## Finding a crystal with a chosen density of states near the Fermi level among films with (001) faces that contain arsenic

Which of these 9 films with (001) faces that contain arsenic has a density of states near the Fermi level of 0.411 states/eV per atom, within 0.010 states/eV per atom? I calculate the density of states near the Fermi level one candidate at a time, with PBEsol in GPAW.

Each candidate's mean nearest-neighbour distance, taken from earlier calculations, is shown below.

```
candidate,crystal structure,film,mean nearest-neighbour distance (Å)
BaPtAs(001),P2_13,13.4 Å,2.690
TaGaAs(001),C2,11.3 Å,2.574
V3Si4As2(001),C222,19.3 Å,2.447
MnAs(001),Pnma,8.9 Å,2.364
Y2Al3As2(001),C2/m,14.0 Å,2.728
W3Si4As2(001),–,"12 Å, As at the surface",2.618
Ti4ZnAs4Se(001),I4/mmm,10.1 Å,2.459
RuAs(001),Pnma,9.5 Å,2.444
Mn2AgPdAs2(001),P-4m2,6.5 Å,2.723
```

For films with (001) faces that contain arsenic, I know from earlier results that the density of states near the Fermi level is mostly lower when the mean nearest-neighbour distance is larger. I pick candidates accordingly.

RuAs(001) comes first. It gives 0.671 states/eV per atom. Too high. Moving to a larger mean nearest-neighbour distance, the next choice is BaPtAs(001) (2.690 Å), which yields 0.409 states/eV per atom. This is the crystal I was looking for.